To find the strain along [001] under uniaxial stress at which AuSn4 (Ccce) has a volume per atom of 24.98 Å³ within 0.01 Å³, runs at several settings are calculated with PET-OMAD-S in UPET 0.3.1. Calculations are available only at -1.2, 0, +1.2 and +2.4 %.

A first run at 0 % yields 24.79 Å³.

So far the value is too low. It is known that stretching a crystal usually gives it more volume, and this points to +2.4 % as the next setting. The calculation there gives 24.98 Å³. That is close enough to the target of 24.98 Å³, and the search stops here.